Our aim is a crystal with a minimum direct gap of 2.81 eV, within 0.10 eV, among 13 crystals that contain tin. We calculate candidates one after the other with r2SCAN in VASP. These calculations start from structures that we relax beforehand with PBEsol. The following table gives the known mean atomic mass for each candidate.

| candidate | structure | mean atomic mass (u) |
|---|---|---|
| Cd6Sn2TeSe7 | Pm | 99.52 |
| ZrSnPb2O6 | P4mm | 72.03 |
| ZrHfSn2O8 | I-4 | 52.93 |
| KScSn2O6 | P4/mmm | 41.75 |
| TiSn3O8 | Cmmm | 44.33 |
| ZnCdSnO4 | Imma | 51.50 |
| TiGe4SnO8 | P2/m | 41.79 |
| Ge3SnTe4 | Pm | 105.88 |
| Y2TiSnO6 | R32 | 44.04 |
| ZnSnSb2 | I-42d | 106.90 |
| ZnSnO3 | C2/m | 46.42 |
| WSnO5 | Amm2 | 54.65 |
| CoSnO3 | R-3 | 45.13 |

The choice follows a trend from earlier results for crystals that contain tin: where the mean atomic mass is higher, the minimum direct gap is mostly smaller. First we calculate Y2TiSnO6 and obtain 1.09 eV. To bring the value up, we take KScSn2O6, a crystal with a lower mean atomic mass of 41.75 u. The result is 2.83 eV. This is the crystal in question, and the search ends after two runs.